The question considered here is which of 9 crystals of space group Fmm2 reaches a Debye temperature of 255 K to within 8 K. Calculations in the unnamed plane-wave code with PBE address it, candidate by candidate. The mean atomic mass of each candidate is already known and is listed in the following table.

| candidate | mean atomic mass (u) |
|---|---|
| GaIn3As2P2 | 78.25 |
| ZnCd3Te2Se2 | 101.97 |
| Zn3CdTe2Se2 | 90.21 |
| Al2Ga2AsP3 | 45.16 |
| Na3SbSe2S2 | 51.60 |
| Ga3InAs2P2 | 66.97 |
| GaIn3Sb2As2 | 100.94 |
| Al2Ga2As3P | 56.14 |
| Ga3InSb2As2 | 89.67 |

In selecting candidates, use is made of the observation, based on earlier results for crystals of space group Fmm2, that a higher mean atomic mass is mostly associated with a lower Debye temperature.

For ZnCd3Te2Se2, the first crystal considered, the Debye temperature comes out as 182 K. This value is too low, so a crystal with a lower mean atomic mass is considered next: Ga3InSb2As2, whose mean atomic mass is 89.67 u. It gives 257 K. For Ga3InSb2As2, the result of 257 K meets the target of 255 K, so the search concludes after two runs.